Search among crystals that contain scandium for a target density of states near the Fermi level

Among 13 crystals that contain scandium, one with a density of states near the Fermi level of 0.462 states/eV per atom is sought. The tolerance is 0.030 states/eV per atom. Candidates are calculated one after another with PBE in CP2K 2026.2.

The following table gives the volume per atom of each candidate. The values come from earlier calculations.

\begin{tabular}{lrr}
\hline
candidate & structure & volume per atom (Å³) \\
\hline
ScAl2 & cubic Laves & 18.1 \\
Sc3NbN4 & Pm-3m & 11.1 \\
ScBN2 & P4/mmm & 9.4 \\
ScZrPt4 & F-43m & 17.7 \\
Sc3InB & Pm-3m & 20.6 \\
ScAuTe2 & R3m & 33.3 \\
ScAlAs2 & R-3m & 19.8 \\
Sc4ZnPb & P-6m2 & 22.6 \\
ScTiInC & P-6m2 & 16.7 \\
ScHfN2 & P4/nmm & 11.5 \\
Sc2PC2 & I4/mmm & 12.8 \\
Sc2InBiN4 & P4/mmm & 13.5 \\
ScAl2Sb3 & P-6m2 & 24.8 \\
\hline
\end{tabular}

For crystals that contain scandium, earlier results link volume per atom and density of states near the Fermi level. A higher value of one mostly comes with a higher value of the other. The choice of candidates follows this. Candidate 1 is ScAlAs2, with a density of states near the Fermi level of 0.184 states/eV per atom. The result is too low. So the search turns to a larger volume per atom. The choice is ScAl2Sb3, at 24.8 Å³. Its result is 0.479 states/eV per atom. This is within the tolerance. This crystal is the one sought.